## Locating a desired band gap among crystals that contain germanium

We sought, among 16 crystals that contain germanium, one with a band gap of 1.37 eV, within 0.20 eV. The band gap was calculated for one candidate at a time, using PBEsol in CP2K 2026.2. The crystal structures used here had previously been relaxed with LDA.

Known values of the mean atomic mass for all candidates are given in the following table.

| candidate | mean atomic mass (u) |
|---|---|
| NiPdGe2 (P2_1/m) | 77.6 |
| Ge5Te4S (Cm) | 90.6 |
| Pd2GeSn (Pmn2_1) | 101.0 |
| ZrHfGe2O6 (P4/mmm) | 51.1 |
| ZrGeO4 (Pmmn) | 38.0 |
| WSiGe (Cm) | 94.9 |
| Ge5SnN8 (R-3m) | 42.4 |
| Si4Ge3C (Cm) | 42.8 |
| Ni4Si3Ge (Pm) | 49.0 |
| Si2GeN4 (Pm) | 26.4 |
| ZrSiGe2O6 (P4/mmm) | 36.1 |
| Sc2TiGeO6 (R3) | 30.6 |
| Li8GeO6 (P6_3cm) | 14.9 |
| SiGeO4 (P2_1) | 27.5 |
| ZrNbGe2O6 (P4/mmm) | 42.5 |
| ZrTiGe2O6 (P4/mmm) | 38.0 |

Among crystals that contain germanium, a higher mean atomic mass has mostly gone with a smaller band gap in earlier results. The search was guided by this relation.

1. We began with WSiGe, whose band gap comes out as 0.00 eV.
2. Being too low, the value calls for a lower mean atomic mass. For NiPdGe2, with 77.6 u, the result is 0.00 eV.
3. With the value below the target, we turned to ZrHfGe2O6, whose mean atomic mass is lower at 51.1 u, giving 1.45 eV.

Accordingly, this is the crystal being sought, found after three runs.